The question was which of 9 crystals of space group I4/mmm that contain oxygen has an effective hole mass of 0.42 mₑ, within 0.04 mₑ. I calculated the effective hole mass one candidate at a time with PBEsol in VASP 6.6.1. Here is the band gap for each candidate, taken from earlier calculations:

```json
[
  {"candidate": "CaLi2Ta2O7", "band gap (eV)": 2.08},
  {"candidate": "Hf2Pb3O7", "band gap (eV)": 2.03},
  {"candidate": "Sr3Zr2O7", "band gap (eV)": 3.17},
  {"candidate": "Ca8Sb4H2O", "band gap (eV)": 0.68},
  {"candidate": "Li3PO4", "band gap (eV)": 2.54},
  {"candidate": "Sr3Hf2O7", "band gap (eV)": 3.60},
  {"candidate": "Gd2TeO2", "band gap (eV)": 1.12},
  {"candidate": "Zr2Pb3O7", "band gap (eV)": 2.01},
  {"candidate": "Ca5Se4O", "band gap (eV)": 1.63}
]
```

Earlier results for crystals of space group I4/mmm that contain oxygen show that those with a larger band gap mostly have a larger effective hole mass as well, so I used that to guide the choice.

Starting with Ca8Sb4H2O, I got an effective hole mass of 0.35 mₑ. Too low, so I picked Gd2TeO2, whose band gap of 1.12 eV is larger. Its result was 0.41 mₑ. That puts it within the tolerance, so I stopped the search with this crystal.